# Selecting crystals of space group C222_1 by Debye temperature

Which of 11 crystals of space group C222_1 has a Debye temperature of 188.4 K, within 20.0 K? The Debye temperature is calculated with MACE-MPA-0 in MACE 0.3.16, one candidate at a time. The table lists the mean nearest-neighbour distance of every candidate, taken from earlier calculations.

| candidate | mean nearest-neighbour distance (Å) |
|---|---|
| Na2ZnSiO4 | 1.858 |
| AlGaBN3 | 1.714 |
| Na2CdSiO4 | 1.887 |
| Na2HgSiO4 | 1.889 |
| AlGaBAs3 | 2.258 |
| SnSiO4 | 1.693 |
| Na2MgSiO4 | 1.862 |
| GePb3C2 | 2.402 |
| GeSn3C2 | 2.294 |
| SiCO4 | 1.432 |
| NaLiAl2Se4 | 2.472 |

Among crystals of space group C222_1, a larger mean nearest-neighbour distance has mostly gone with a lower Debye temperature in earlier results. The choice of the next candidate relies on this, within crystals of space group C222_1 only.

Na2MgSiO4 comes first and gives 502.3 K. The result exceeds the target. Next is GePb3C2, whose mean nearest-neighbour distance is larger at 2.402 Å, and it gives 195.4 K. This crystal is the one that was looked for. No further candidates are checked.